Screening crystals that contain hafnium for a target band gap

Calculations with PBEsol in SIESTA 5.4.2 are run on one candidate at a time to find which of 10 crystals that contain hafnium has a band gap of 3.28 eV, within 0.10 eV. Structures come from an earlier relaxation with r2SCAN. The mean atomic mass of each candidate is already known and is listed below.

```
candidate	structure	mean atomic mass (u)
Ba3HfTi2O9	Pmm2	55
HfSnO4	R-3m	60
Hf2TaNbN4	P-6m2	86
HfTiMo2Si4	Pmm2	66
Ca2ZrHfO6	P4/mmm	45
Hf2SiGeO8	Cmm2	49
ZrHfN2	Pmmn	74
Hf2TiO6	P-3m1	56
BaHfAs2	R-3m	116
HfTi2TaSi4	Pmmm	71
```

The choice is guided by earlier results for crystals that contain hafnium: where the mean atomic mass is higher, the band gap is mostly smaller.

The search starts with Hf2SiGeO8, which gives 2.64 eV.

Too low, so the search moves to a lower mean atomic mass and takes Ca2ZrHfO6, with 45 u. The result is 3.32 eV.

That matches the target of 3.28 eV within the tolerance, so this is the crystal looked for, found after two runs.